TaNbN2 (P2/m): locating a target lattice parameter a as a function of pressure

The pressure at which the lattice parameter a of TaNbN2 (P2/m) reaches 5.308 Å, within 0.005 Å, is determined from PET-OMAD-S calculations performed with UPET. Only the settings 0, 3, 6 and 12 GPa were accessible to the calculations.

A value of 5.346 Å results from the initial calculation at 0 GPa. 3 GPa was tried next, because the value so far was too high and pressure usually shortens the lattice parameters. It gave 5.332 Å. A linear estimate from the last two runs places the target near 8.1 GPa, so the closest available setting, 6 GPa, is used next and yields 5.318 Å. The previous step brought the value closer to the target without reaching it. Continuing to 12 GPa gives 5.292 Å. No setting meets the tolerance. The neighbouring settings 6 GPa and 12 GPa give results either side of the target of 5.308 Å, but neither lies close enough. The nearer is 6 GPa, with 5.318 Å, and a straight line between the two results reaches 5.308 Å at about 8.3 GPa.